# Finding the pressure that brings Cd4SeS3 (P3m1) to a chosen minimum direct gap

This search asks which pressure gives Cd4SeS3 (P3m1) a minimum direct gap of 0.98 eV, to within 0.01 eV. Each step is a PBE calculation in the unnamed code. We can compute the crystal only at 0, 2, 4 and 8 GPa.

At 0 GPa, the calculation returns 0.74 eV.

The search starts at an extreme setting, and the value there is too low. That leaves only one direction to go. Setting 4 GPa comes next and yields 0.88 eV.

Fitting a straight line to the last two runs, we expect the target at about 6.9 GPa. The run at 8 GPa, the nearest setting, returns 0.98 eV.

The value falls inside the tolerance around the target, which ends the search after three runs.